For Cu2SnS3 (Cc), the biaxial strain in the (001) plane is sought at which the mean nearest-neighbour distance equals 2.329 Å to within 0.002 Å. The runs use PW91 in SIESTA. Calculations can be done at -3, -2, -1 and 0 % and at no other setting.

The first value, obtained at 0 %, is 2.341 Å.
It is known that stretching a crystal usually moves its atoms apart. With the current value too high, the search continues at −1 %, which yields 2.332 Å.
The last change went the right way without reaching the target. Continuing to −2 % gives 2.323 Å.
Since −2 % and −1 % are neighbours and their results bracket 2.329 Å without either falling within the tolerance, the search stops here. Of the two, −1 % is closer, at 2.332 Å, and a straight line between them meets the target at about −1.3 %.